Our question is this: which share of Al replaced by Ga brings the band gap of RbAlO2 (Fd-3m) to 3.34 eV, to within 0.04 eV? To find out, we run calculations with PBEsol in Quantum ESPRESSO. We can only run the calculations at the following settings: 0, 25, 50, 75 and 100 %. Values in between are not available.

The first run, at 100 %, gives 2.59 eV. Here is what we know so far: the first run used the end of the range, and its value is too low. The remaining settings all lie on one side of it. Trying 50 % next, we get 3.02 eV. That was the right direction, but we are still short of the target. Going on to 0 % gives 3.37 eV. Good, that lies within the tolerance of the target value. The search ends here.

For an overview, the following table collects all the runs in the order they were carried out.

| share replaced (%) | band gap (eV) |
|---|---|
| 100 | 2.59 |
| 50 | 3.02 |
| 0 | 3.37 |